We look for a crystal with a mean nearest-neighbour distance of 1.6702 Å, within 0.0400 Å. There are 10 crystals that contain tungsten to choose from. Each candidate is calculated on its own, with PET-MAD-S 1.6 in UPET. For every candidate, the mean atomic mass is known in advance. Here it is.

```
candidate  structure  mean atomic mass (u)
GaCuW2O8          P2                    52
NbW2Mo2         Fmmm                   130
Li2WSnO6        P4/m                    41
WSO6             R-3                    39
NbW2Si5Ge       I4mm                    75
Ti3W2Si3    P6_3/mcm                    74
W3MoSe12          P4                   100
WMo3            Immm                   118
WSiGe           Cmcm                    95
WO3           P4/nmm                    58
```

Which candidate comes next? For crystals that contain tungsten, earlier results help. A higher mean atomic mass there mostly means a larger mean nearest-neighbour distance. We start with Ti3W2Si3. Its mean nearest-neighbour distance comes out as 2.5403 Å. The result is too high. Next comes a crystal with a lower mean atomic mass. We take WSO6 (39 u) and get 1.6744 Å. This matches the target of 1.6702 Å. The search ends here.